We want to know at which pressure the change in volume per atom of InCuSe2 (P-4m2) reaches −1.535 %, within 0.100 %. We answer this with PBEsol calculations in ABINIT. Runs are available at 0.5, 1, 1.5 and 2 GPa and at no other settings.

The first run, at 2 GPa, gives −2.892 %. With the starting setting at the edge of what is available and its result below the target, the search can only proceed in one direction. It moves to 1.5 GPa, where the calculation returns −2.213 %. At 1 GPa, the available setting closest to the linear estimate of 1.00 GPa from the last two runs, the result is −1.512 %. With this result inside the tolerance, we stop after three runs.

All runs discussed so far are collected in the following table, in the order they were carried out.

| pressure (GPa) | change in volume (%) |
|---|---|
| 2 | −2.892 |
| 1.5 | −2.213 |
| 1 | −1.512 |